To establish the biaxial strain in the (0001) plane at which the Fermi velocity of VB2 (P6/mmm) equaled 4.448 ×10⁵ m/s to within 0.003 ×10⁵ m/s, a series of BLYP calculations was run in SIESTA. Only the settings -3, -2, -1 and 0 % were available for the calculations.

The starting point was 0 %, with a result of 4.456 ×10⁵ m/s.

An extreme setting was used first, and its result was too high. This left settings on one side only. Of these, −1 % was calculated next, with a result of 4.448 ×10⁵ m/s.

This value fell within the tolerance, so the search was concluded after two runs.